The task is to find which of 12 crystals of four elements has a transverse speed of sound of 2.093 km/s, within 0.060 km/s. The transverse speed of sound is calculated for one candidate at a time, with PET-OMat-S in UPET. Earlier calculations provide the mean nearest-neighbour distance for each of the candidates, which we collect in the table below.

<table>
<tr><th>candidate</th><th>mean nearest-neighbour distance (Å)</th></tr>
<tr><td>Ni2IrSi2Ge (Pm)</td><td>2.391</td></tr>
<tr><td>NbMoCN (P3m1)</td><td>2.206</td></tr>
<tr><td>AlGa2In2N5 (I-4m2)</td><td>2.004</td></tr>
<tr><td>ZrHfGe2O8 (P422)</td><td>1.874</td></tr>
<tr><td>Fe2CoNiB2 (Fmm2)</td><td>2.130</td></tr>
<tr><td>In2CdSnAs4 (I-42m)</td><td>2.671</td></tr>
<tr><td>TaNbMoP3 (P3m1)</td><td>2.508</td></tr>
<tr><td>Al3Ga2Sb4P (R3m)</td><td>2.593</td></tr>
<tr><td>ZrHf3CN (Amm2)</td><td>2.260</td></tr>
<tr><td>Ta3Ir4MoSi4 (Pm)</td><td>2.477</td></tr>
<tr><td>NiPdPt2Si4 (Pm)</td><td>2.388</td></tr>
<tr><td>Al3CoPtIr (P4mm)</td><td>2.561</td></tr>
</table>

Within crystals of four elements, those with a larger mean nearest-neighbour distance have in earlier results mostly shown a lower transverse speed of sound, so the mean nearest-neighbour distance serves as a guide when choosing among the candidates.

Beginning with ZrHfGe2O8, we find a transverse speed of sound of 3.268 km/s. The value is too high. A larger mean nearest-neighbour distance should help, so we take NbMoCN, whose mean nearest-neighbour distance is 2.206 Å, and obtain 4.531 km/s. The result for NbMoCN does not follow the expected trend and lies further from the target. So the mean nearest-neighbour distance is not all that counts, and the search goes on. Since the result is above the target, we turn to a crystal with a larger mean nearest-neighbour distance, namely In2CdSnAs4 (2.671 Å). It gives 2.066 km/s. This is the crystal we were looking for, so the search ends here after three runs.